Selection of crystals that contain hafnium by band gap

The question was which of 8 crystals that contain hafnium had a band gap of 2.356 eV, within 0.100 eV. It was answered by PBEsol calculations in PySCF 2.15.1, one candidate after another. Relaxed structures were taken from prior PBE calculations.

The mean atomic mass was available for all candidates before the search and is shown in the following table.

```
candidate          mean atomic mass (u)
ZrHfSn2O8 (Cmm2)                   52.9
HfTiPb2O6 (P4mm)                   73.7
HfWN2 (P-6m2)                      97.6
ZrHfGe2O8 (Cmm2)                   45.2
ZrHfSi2O8 (Cmm2)                   37.8
HfC (zinc blende)                  95.3
Cs2HfCl6 (Fm-3m)                   73.0
HfTiPb2O6 (R3m)                    73.7
```

In earlier results for crystals that contain hafnium, those with a higher mean atomic mass mostly had a smaller band gap, and this trend guided the search.

First, Cs2HfCl6 was calculated, giving 4.168 eV.

Being too high, this pointed to a crystal with a higher mean atomic mass. The choice was HfWN2, with 97.6 u, and it gave 0.000 eV.

The result was below the target, and the next candidate was chosen with a lower mean atomic mass. This was HfTiPb2O6 (P4mm) (73.7 u), which gave 2.382 eV.

The value was within the tolerance, so this crystal was taken as the result of the search.